Which of 12 crystals that contain germanium reaches a shear modulus of 12.29 GPa, within 3.00 GPa? To answer this, the shear modulus is calculated with PET-OMAD-S in UPET, one candidate after another. For each of the candidates, the volume per atom is known from previous calculations, as summarised in the table that follows.

```
candidate              volume per atom (Å³)
HfNiGe (half-Heusler)                 16.20
Ba3Ge2Pb7 (C2/m)                      31.19
ZrSiGe4Sn2 (Cm)                       24.59
Si3GeSnC3 (C2)                        13.76
Ge8Se5S3 (P2/m)                       20.57
Nb2MoSi4Ge2 (Cm)                      14.55
Pt8Si3Ge (P2/m)                       15.55
ZrNbSiGe (Pmm2)                       17.18
Hf4Si3GeS4 (I-42m)                    16.38
Ge2SnPb (P-4m2)                       30.10
ZrPt3Si3Ge (Pm)                       15.73
Ge5Sn2Pb3 (R3m)                       30.42
```

Previous results for crystals that contain germanium suggest an opposing trend: where the volume per atom is larger, the shear modulus is mostly lower, and the search draws on this.

The first crystal calculated is Hf4Si3GeS4, which gives 84.55 GPa. The result lies above the target, so the next candidate should have a larger volume per atom. This is Ge5Sn2Pb3, whose volume per atom is 30.42 Å³, and it yields 16.70 GPa. With the value too high, the next choice is Ba3Ge2Pb7, which has a larger volume per atom of 31.19 Å³ and gives 13.25 GPa. With this result, the crystal in question is identified as the one that was sought, after three runs in total.